**Searching films with (0001) faces for a target surface energy**

This section searches 15 films with (0001) faces for a surface energy of 1.377 J/m² within 0.090 J/m². Each candidate is calculated in turn with MEAM in LAMMPS 22 Jul 2025.

Earlier calculations give the mean nearest-neighbour distance of each candidate, as the following table lists.

```
candidate,crystal structure,film,mean nearest-neighbour distance (Å)
Li(0001),hcp,10.0 Å,3.02
Fe4CoNi2(0001),R-3m,17.2 Å,2.42
CoNi2(0001),CdI2 type,12.0 Å,2.46
Al(0001),hcp,11.7 Å,2.83
FeCo2(0001),CdI2 type,6.2 Å,2.51
Fe2Ni(0001),CdI2 type,12.1 Å,2.41
Ir(0001),hcp,15.6 Å,2.71
Fe4Co(0001),R-3m,4.1 Å,2.36
Ni(0001),hcp,6.0 Å,2.47
Rh(0001),hcp,13.2 Å,2.68
CoNi3(0001),P6_3/mmc,6.0 Å,2.46
MnFe2Ni9(0001),P-3m1,18.2 Å,2.49
Pd(0001),P6_3/mmc,15.8 Å,2.74
Co(0001),P6_3/mmc,6.0 Å,2.46
LiMg2(0001),P6_3/mmc,22.7 Å,3.01
```

The choice follows a trend from earlier results for films with (0001) faces: where the mean nearest-neighbour distance is larger, the surface energy is mostly lower.

We begin with CoNi3(0001), which gives 1.610 J/m². We continue with FeCo2(0001), whose mean nearest-neighbour distance is larger at 2.51 Å, because the last result is too high. This yields 1.960 J/m². For FeCo2(0001), the result departs from the target despite the rule of thumb. The mean nearest-neighbour distance alone does not determine the outcome. To bring the result down, we take a crystal with a larger mean nearest-neighbour distance, namely Ir(0001) at 2.71 Å. Its result is 2.751 J/m². The result for Ir(0001) goes against the rule of thumb and away from the target, showing that the mean nearest-neighbour distance does not settle the question alone. To bring the result down, we take a crystal with a larger mean nearest-neighbour distance, namely Li(0001) at 3.02 Å. Its result is 0.369 J/m². The last two results, joined by a straight line, point to a mean nearest-neighbour distance of about 2.89 Å. Among the candidates left, Al(0001) with 2.83 Å is nearest, and its result is 0.548 J/m². The value falls short of the target, so we move to Pd(0001), whose mean nearest-neighbour distance of 2.74 Å is smaller. It gives 1.395 J/m². The result matches the target within the tolerance, which identifies this crystal as the one sought.